We look for the pressure that brings the lattice parameter a of Nb2Pb4O9 (P-3m1) to 5.842 Å. A deviation of 0.007 Å is allowed. The method is SevenNet-0, in SevenNet. Runs are possible only at 0, 2, 4 and 8 GPa.

The calculation at 0 GPa comes first. It gives 5.888 Å.

At this point the value is too high. The next setting follows from a known fact: pressure usually shortens the lattice parameters. So we take 2 GPa. This gives 5.842 Å. The result is close enough to 5.842 Å. The search ends after two runs.